Suppose we need a crystal with a transverse speed of sound of 3.61 km/s, within 0.07 km/s, and we have 9 crystals of three elements to choose from. The transverse speed of sound is calculated with PW91 in VASP, one candidate at a time.

The volume per atom of each candidate is already known from earlier calculations, and the table below lists it.

| candidate | structure | volume per atom (Å³) |
|---|---|---|
| TiNiGe | half-Heusler | 15.195 |
| Si7Ge8Sn | P-4m2 | 22.996 |
| GeSnO4 | Cmmm | 11.203 |
| TiNiSn | half-Heusler | 17.580 |
| AlB2N3 | I-4m2 | 7.388 |
| ZrHf3N4 | Pm-3m | 11.803 |
| HfPtGe | half-Heusler | 19.705 |
| KCdCl3 | cubic perovskite | 29.016 |
| AlGa2Sb3 | I-4m2 | 30.063 |

To choose among the candidates, we rely on earlier results for crystals of three elements. In those, a larger volume per atom has mostly been accompanied by a lower transverse speed of sound. Our first choice is AlGa2Sb3. Its transverse speed of sound turns out to be 2.43 km/s. This is too low, so we next try a crystal with a smaller volume per atom: Si7Ge8Sn, whose volume per atom is 22.996 Å³. It gives 3.55 km/s. That is close enough to 3.61 km/s, which makes this crystal the one we wanted. We needed two runs to find it.